Finding a given work function among films with (010) faces that contain silicon

Search among 12 films with (010) faces that contain silicon for a work function of 3.89 eV (tolerance 0.05 eV). Each candidate run separately, LDA in VASP 6.6.1. Candidates with their mean nearest-neighbour distance, as calculated before:

| candidate | crystal structure | film | mean nearest-neighbour distance (Å) |
|---|---|---|---|
| HfTiSi2(010) | P2_1/m | 3.7 Å | 2.5076 |
| NiPdSiGe(010) | Pmc2_1 | 11.8 Å | 2.3315 |
| TiCoNi2Si2(010) | Pmc2_1 | 20.5 Å | 2.2756 |
| Zr2Ti3Si5(010) | – | 10 Å, Zr at the surface | 2.6122 |
| TiSi(010) | Cmmm | 4.1 Å | 2.5846 |
| TaWSi(010) | – | 9 Å, Ta at the surface | 2.5247 |
| CoNiSi2(010) | Pmn2_1 | 10.3 Å | 2.2411 |
| PtSi(010) | Pnma | 5.4 Å | 2.3691 |
| Ta2W3MoSi3(010) | – | 9 Å, Mo at the surface | 2.4981 |
| Ti2AlSi3(010) | – | 8 Å, Al at the surface | 2.4869 |
| Co3NiSi2(010) | P2_1/m | 7.3 Å | 2.2563 |
| ZrTiSi4(010) | Pmmn | 3.6 Å | 2.4522 |

For films with (010) faces that contain silicon, earlier results give a trend: where the mean nearest-neighbour distance is larger, the work function is mostly smaller. The choice of candidates follows this.

HfTiSi2(010) first. Result 4.40 eV. Above target. The next candidate, Zr2Ti3Si5(010), has a larger mean nearest-neighbour distance of 2.6122 Å and returns 3.51 eV. From the last two results, linearly, target at mean nearest-neighbour distance ≈ 2.5675 Å. TiSi(010) comes closest with 2.5846 Å and gives 3.90 eV. Accepted as the crystal looked for. Total: three runs.